Choosing among crystals of space group I4/mmm to match a set minimum direct gap

Using HSE06 in the unnamed plane-wave code, we look through 15 crystals of space group I4/mmm one by one for a minimum direct gap of 4.92 eV, within 0.20 eV. The geometries used here come from an earlier relaxation with PBEsol.

We already have the mean atomic mass for all the candidates. It is given in the table below.

```
candidate	mean atomic mass (u)
YSc2InN4	43.7
BaO2	56.4
AlSe	53.0
Pb5Te4Se	162.5
K2Na3Cl5	32.4
Ba8Bi4H2O	130.2
Ba3Sc2O6	54.4
K2Na3Br5	54.7
Tl2Pb3O5F2	95.7
Sr2ZrO4	47.2
Ba2Zn3As2O2	72.5
Sc2Pb3O5F2	69.1
K2Na3I5	78.2
Ba8P4H2O	82.7
In2Pb3O5F2	80.8
```

Earlier results for crystals of space group I4/mmm show that those with a higher mean atomic mass mostly have a smaller minimum direct gap, which guides the choice.

We start with BaO2, which gives 3.82 eV.

The value falls short of the target, which points to a lower mean atomic mass. The next candidate is K2Na3Cl5, with 32.4 u, giving 6.31 eV.

From a straight line through the last two results, the mean atomic mass we want is about 45.8 u. The nearest remaining candidate is Sr2ZrO4 (47.2 u), giving 4.93 eV.

That matches the target of 4.92 eV, and the search stops after three runs.